We ask what thickness of a film with (11-20) faces brings the density of states near the Fermi level of MgTiB4 (P6/mmm) to 0.345 states/eV per atom, allowing a deviation of 0.008 states/eV per atom. The answer is sought through calculations with LDA in SIESTA. It should be kept in mind that the available settings are restricted to 4.5, 6, 7.5 and 9 Å, and no calculation can be performed between or beyond them.

Starting at 9 Å, one obtains 0.328 states/eV per atom. Since the first run used a boundary setting and fell short of the target, there was no choice about the direction in which to proceed. The following run, with 6 Å, gave 0.437 states/eV per atom.

With the target bracketed by the runs at 6 Å and 9 Å, the next setting is 7.5 Å, lying between them. It yields 0.347 states/eV per atom. That is close enough to 0.345 states/eV per atom, so no further run is needed.